Search across 14 films with (0001) faces. Target ionisation energy: 7.227 eV ± 0.100 eV. Each candidate is run with LDA in GPAW. Before this step, each structure was relaxed with PBE. For each candidate, band gap is already known from earlier calculations:

| candidate | crystal structure | film | band gap (eV) |
|---|---|---|---|
| Sn(0001) | P6_3/mmc | 3.9 Å, H-capped | 0.398 |
| Cu6Ag2SeO3(0001) | – | 12 Å, Se at the surface | 0.897 |
| Ga2O3(0001) | R-3c | 6.8 Å | 2.821 |
| GeO2(0001) | P3_221 | 7.7 Å | 2.508 |
| SiO2(0001) | P3_221 | 7.4 Å | 3.444 |
| Ge(0001) | P6_3/mmc | 6.7 Å, H-capped | 0.514 |
| MgGeO3(0001) | R-3 | 4.6 Å | 3.212 |
| B6P(0001) | R-3m | 7.9 Å | 1.177 |
| GaP(0001) | R-3m | 6.4 Å | 1.460 |
| SnO2(0001) | P3_221 | 10.6 Å | 1.626 |
| AlGaO3(0001) | R-3 | 8.9 Å | 3.432 |
| Cu3AgO2(0001) | – | 12 Å, O at the surface | 0.790 |
| Si3N4(0001) | P6_3/m | 7.3 Å | 1.855 |
| Al2O3(0001) | R-3c | 6.6 Å | 4.890 |

Earlier results on films with (0001) faces show a trend: where band gap is larger, ionisation energy is mostly higher. Candidates are chosen with this in mind.

First candidate: Ge(0001). Ionisation energy: 4.606 eV. The result is below target, so MgGeO3(0001), with a larger band gap of 3.212 eV, is next. It gives 5.428 eV. Result too low. Next candidate Al2O3(0001), band gap 4.890 eV, larger than before. Result 7.190 eV. Search closed. Al2O3(0001) reaches 7.190 eV against a target of 7.227 eV.